This protocol describes a search for the share of Se replaced by S at which the mean nearest-neighbour distance of B2SeC (single layer) equals 1.702 Å within 0.001 Å. All runs use SevenNet-l3i5 in SevenNet 0.13.0. For this question, only the settings 0, 33.3, 66.7 and 100 % are open to us in the runs.

The first run, at 100 %, gives 1.691 Å.

We started at the edge of the range of settings, and the value obtained there falls short of the target. This leaves only one side open. The second step therefore takes 33.3 %, and the calculation returns 1.703 Å.

The result is within the tolerance, which completes the search. In total we made two runs.

For reference, interpolation between the runs gives about 38.9 % for exactly 1.702 Å.